# The electron affinity of Al2BN3 (single layer) as a function of biaxial strain in its plane

Calculations with PBEsol, run in GPAW, are used to locate the biaxial strain in its plane at which the electron affinity of Al2BN3 (single layer) comes to 2.05 eV, with a tolerance of 0.02 eV. Calculations are available at -2, -1, 0, +1 and +2 % and at no other settings.

The search opens with a run at 0 %, which gives 2.10 eV. With only one value, and that one above the target, the direction of the next step is not yet known. A run at -2 % is therefore added, giving 1.97 eV. Drawing a straight line through the two latest points, one expects the target at roughly -0.8 %. At -1 %, the nearest setting available, the calculation gives 2.04 eV. The target of 2.05 eV is thereby met within the tolerance, after three runs in all.